At which biaxial strain in the (001) plane does the density of Zr2Zn5Pd5 (Cm) come to 8.88 g/cm³, within 0.01 g/cm³? We answered this with PBE calculations in VASP. Only -1.6, -0.8, 0 and +0.8 % are available as settings for the runs.

We started at 0 %. This gives 8.75 g/cm³. It is known that stretching a crystal usually lowers its density. The result so far was too low, so the next setting was −0.8 %. This gave 8.81 g/cm³. A straight line through the last two runs reaches the target at about −1.73 %. The nearest available setting is −1.6 %, which gives 8.88 g/cm³. This meets the target within the tolerance. The search required three runs.